## Screening of crystals of space group F-43m for a given band gap

Which of 15 crystals of space group F-43m has a band gap of 3.719 eV, within 0.100 eV? Band gap is calculated for one candidate at a time with PBE in VASP.

The table lists the mean nearest-neighbour distance of every candidate, taken from earlier calculations.

```
candidate,mean nearest-neighbour distance (Å)
ScZnAlPd,2.77
LaTlCdMoO6,2.16
BaSrHfRuO6,2.19
K2InTl,3.55
SrCrCdBiSe6,2.72
CaZnCr4S8,2.42
VFeCoGe,2.49
NaLaMgMoO6,2.10
LiLaHfTiO6,2.13
GaAlP2,2.38
K2ZrZnSe4,2.98
MgIn4CdS8,2.56
Hf5SiN8,2.01
CuAgPdSn,2.79
NaTiTlF6,2.07
```

Among crystals of space group F-43m, a larger mean nearest-neighbour distance has mostly gone with a smaller band gap in earlier results, and the search uses this.

Candidate 1: K2ZrZnSe4, result 1.281 eV.

This is too low, so a crystal with a smaller mean nearest-neighbour distance is next: NaTiTlF6, with 2.07 Å. It gives 3.751 eV.

This is the crystal being searched for, and the search ends.